Calculations with GFN1-xTB in tblite were used to find the strain along [0001] under uniaxial stress at which AlAs (wurtzite) attains a mean nearest-neighbour distance of 2.395 Å, within 0.001 Å. Only the values -2, -1, 0, +1 and +2 % can be sampled in the calculations.

The first run, at 0 %, gave 2.415 Å. The result up to this point was too high. This, together with the fact that stretching a crystal usually moves its atoms apart, led to −2 % being calculated next, and 2.395 Å was obtained. The target of 2.395 Å was thus met within the tolerance, and no further runs were made.